## Finding the share of Na replaced by Cs that gives NaCl (rock salt) a wanted density

This section searches for the share of Na replaced by Cs that brings the density of NaCl (rock salt) to 2.55 g/cm³, within 0.06 g/cm³. All runs use PBEsol in VASP 6.6.1. Only the settings 0, 25, 50, 75 and 100 % are open to us for calculations.

The first run, at 100 %, gives 3.41 g/cm³. I start at one end of the range, and the result is too high. This leaves settings on one side only. With 75 %, the value becomes 3.08 g/cm³.

A straight line through the last two runs reaches the target at about 35 %. The nearest available setting is 25 %, which gives 2.43 g/cm³. With the target enclosed by the runs at 25 % and 75 %, we move to 50 % between them and find 2.75 g/cm³. The search ends here without a setting that works. Between 25 % and 50 % the result crosses 2.55 g/cm³, but both values fall outside the tolerance. Of the two, 25 % comes closest with 2.43 g/cm³. A straight line between them hits the target at roughly 34 %.